Using PBEsol in FLEUR MaX-R8.1, we look for the pressure that brings the Fermi velocity of Ni2AsBr (P-6m2) to 3.782 ×10⁵ m/s, with a tolerance of 0.050 ×10⁵ m/s. The available settings are limited to 0, 5, 10 and 15 GPa.

Our first try is at 0 GPa, which gives 3.315 ×10⁵ m/s.
The value from the first run, made at one end of the range of settings, is too low. The remaining candidates all lie on one side of it. Taking 10 GPa next, we get 4.152 ×10⁵ m/s.
A straight line through the last two runs reaches the target at about 5.6 GPa. The nearest setting available is 5 GPa, which gives 3.760 ×10⁵ m/s.
That is within the tolerance, so the search ends here.